Screening crystals of space group P-4m2 for a specified longitudinal speed of sound

Of 14 crystals of space group P-4m2, which reaches a longitudinal speed of sound of 2.640 km/s, within 0.100 km/s? Calculations with MACE-MPA-0 in MACE 0.3.16 answer this, one candidate at a time. Each candidate is listed with its known mean atomic mass:

| candidate | mean atomic mass (u) |
|---|---|
| MgFeTe2 | 83.8 |
| Ga2SbAs | 84.0 |
| Ta5NbSb2 | 155.1 |
| Al2GaIn3Sb6 | 99.9 |
| Ga2SbP | 73.0 |
| CrFe2Co2Ni7 | 57.7 |
| FeNi3Pt4 | 126.5 |
| MgCd3Cu8 | 72.5 |
| Mg2SeS | 39.9 |
| Eu3LuCd2Hg2 | 157.1 |
| InAlN2 | 42.5 |
| In3AgSe2N2 | 79.8 |
| AlInSbP | 73.6 |
| SiSn3 | 96.1 |

Within crystals of space group P-4m2, earlier results show mean atomic mass and longitudinal speed of sound mostly moving in opposite directions, a higher mean atomic mass with a lower longitudinal speed of sound. This guides the search.

Starting with Ga2SbAs gives a longitudinal speed of sound of 4.093 km/s. This is too high, so the next candidate has a higher mean atomic mass: FeNi3Pt4, with 126.5 u. It gives 4.718 km/s. The result for FeNi3Pt4 moved away from the target, against the rule of thumb, so mean atomic mass is not all that counts. Being too high, this led us to a candidate with a higher mean atomic mass, namely Eu3LuCd2Hg2 (157.1 u), for which the calculation gives 2.680 km/s. After three runs, Eu3LuCd2Hg2 meets the target with 2.680 km/s.